SevenNet-0 calculations in SevenNet are used to find the thickness of a film with (110) faces at which Ba3ZnP2S (P4/mmm) has a mean nearest-neighbour distance of 2.7734 Å, to within 0.0020 Å. Runs are limited to 6.6, 9.9, 13.2 and 16.5 Å.

First run at 9.9 Å: 2.7630 Å.

Below target. To find the direction, a second run at 13.2 Å: 2.7668 Å.

Not far enough yet. 16.5 Å, further on, yields 2.7732 Å.

This meets the target within the tolerance, and no further runs are needed.

All runs described above are listed below in the order in which they were made.

| thickness (Å) | mean nearest-neighbour distance (Å) |
|---|---|
| 9.9 | 2.7630 |
| 13.2 | 2.7668 |
| 16.5 | 2.7732 |